This section searches 11 crystals of space group P-3m1 for one with an effective electron mass of 0.592 mₑ, to within 0.050 mₑ. Candidates are calculated one at a time with PBEsol in GPAW. Before these calculations, the structures were relaxed with a different method, PBE. For each candidate, the band gap is already known from earlier calculations. These values are listed below.

| candidate | band gap (eV) |
|---|---|
| LaYAl2O6 | 3.31 |
| K5LiF6 | 5.81 |
| BaSrMg4Bi4 | 0.42 |
| CsAu3O2 | 1.89 |
| SnSiO4 | 1.63 |
| CsLi3O2 | 1.97 |
| CsInI2 | 2.24 |
| AlInCu2Se4 | 0.38 |
| Rb4AuRhC4 | 0.63 |
| Rb4AuIrC4 | 0.55 |
| CsAg3O2 | 1.35 |

Earlier results for crystals of space group P-3m1 indicate that a larger band gap mostly goes together with a larger effective electron mass. The choice of candidates was based on this.

For SnSiO4, the first candidate, the effective electron mass is 0.430 mₑ. This is too low, so a crystal with a larger band gap is tried next: CsInI2, whose band gap is 2.24 eV. It gives 0.393 mₑ. The calculation for CsInI2 departs from the expected trend and moves away from the target. This indicates that other factors besides the band gap play a part. The search continues with the remaining candidates. With the result too low, LaYAl2O6 is chosen next for its larger band gap of 3.31 eV. It gives 0.389 mₑ. Against the rule of thumb, LaYAl2O6 lies further from the target than the previous candidate. Evidently the band gap is not all that counts, and further candidates are considered. With the result too low, K5LiF6 is chosen next for its larger band gap of 5.81 eV. It gives 0.562 mₑ. This crystal therefore meets the target of 0.592 mₑ, and no further candidates need to be examined.